The aim is to find, among 8 crystals with the rock-salt structure that contain oxygen, one with a band gap of 1.652 eV, to within 0.200 eV. Candidates are calculated one after another with r2SCAN, using VASP 6.6.1. Structural relaxation was done first, with PBEsol, and the calculations here were run on the resulting structures. Below, the candidates are listed with their known mean atomic masses.

| candidate | mean atomic mass (u) |
|---|---|
| SrO | 51.8 |
| SmO | 83.2 |
| NiO | 37.3 |
| CaO | 28.0 |
| MgO | 20.2 |
| BaO | 76.7 |
| LaO | 77.5 |
| ZrO | 53.6 |

To choose among the candidates, we use what earlier results show for crystals with the rock-salt structure that contain oxygen: a higher mean atomic mass mostly comes with a smaller band gap. For CaO, the first candidate, the result is 4.214 eV. Above the target. Next is ZrO, with a mean atomic mass of 53.6 u, which is higher. The calculation gives 0.000 eV. Through the last two results a straight line suggests a mean atomic mass near 43.6 u. NiO, at 37.3 u, is the nearest of the remaining candidates and gives 0.539 eV. Summary after three runs: the wanted crystal should have a mean atomic mass somewhere between 28.0 u and 37.3 u, going by the results and the rule behind the search. The untried candidates all lie outside this range, so the search ends here. The closest value obtained was 0.539 eV, for NiO.